## Searching crystals of the Cu3Au type for a given minimum optical phonon frequency

Which of 13 crystals of the Cu3Au type has a minimum optical phonon frequency of 87.9 cm⁻¹, within 3.0 cm⁻¹? I worked through them one at a time with MACE-MPA-0 calculations in MACE 0.3.16.

These are the candidates and their mean atomic mass, which I already had.

| candidate | mean atomic mass (u) |
|---|---|
| TaAg3 | 126 |
| TaPt3 | 192 |
| TiNi3 | 56 |
| Ti3Au | 85 |
| VPd3 | 93 |
| ScPt3 | 158 |
| NbAg3 | 104 |
| NiW3 | 153 |
| FeCu3 | 62 |
| Co3Pt | 93 |
| Ti3Ag | 63 |
| Ti3Cu | 52 |
| Ni3Ge | 62 |

I chose the next candidate using a trend from earlier results: for crystals of the Cu3Au type, a higher mean atomic mass mostly means a lower minimum optical phonon frequency.

1. For Ti3Au, my first candidate, the minimum optical phonon frequency is 98.8 cm⁻¹.
2. This is too high, so a crystal with a higher mean atomic mass is next: NbAg3, with 104 u. It gives 86.8 cm⁻¹.

This crystal is the one I was searching for.